Using SG4 in VASP, we calculate the lattice parameter a of Mo (bcc) at several values of the share of Mo replaced by W until it reaches 3.152 Å, within 0.001 Å. Here the available settings are 0, 25, 50, 75 and 100 %, and results exist for no others.

A first calculation at 25 % yields 3.139 Å.

That lies below the target. To learn which way to move, we add a run at 50 %, which gives 3.146 Å.

A straight line through the last two runs reaches the target at about 71 %. The nearest available setting is 75 %, which gives 3.152 Å.

That is close enough to the target, and the search is complete after three runs.

Each run mentioned above appears once in the table that follows, in the order it was done.

\begin{tabular}{lr}
\hline
share replaced (\%) & a (Å) \\
\hline
25 & 3.139 \\
50 & 3.146 \\
75 & 3.152 \\
\hline
\end{tabular}